Among 10 crystals of space group P-6m2, a crystal is sought whose density equals 5.9 g/cm³, within 0.3 g/cm³. Each candidate is calculated in turn with PBE in the unnamed plane-wave code. The table below gives the mean atomic mass of each candidate, which is available in advance.

| candidate | mean atomic mass (u) |
|---|---|
| Ga | 69.7 |
| Si3B4 | 18.2 |
| Zr5F | 79.2 |
| Cu3Sn2 | 85.6 |
| YTaP2 | 83.0 |
| Co2W3 | 133.9 |
| Zr2Br3Cl | 76.3 |
| AlH2 | 9.7 |
| Au2PtSe4 | 129.3 |
| Be7S | 11.9 |

Earlier results for crystals of space group P-6m2 show that those with a higher mean atomic mass mostly have a higher density, and this guides the choice. First in line is Cu3Sn2. Its calculated density is 7.2 g/cm³. Too high a result leads to Ga, a candidate with a lower mean atomic mass (69.7 u). The calculation gives 6.0 g/cm³. The result matches the target of 5.9 g/cm³ within the tolerance, so this is the crystal that was looked for.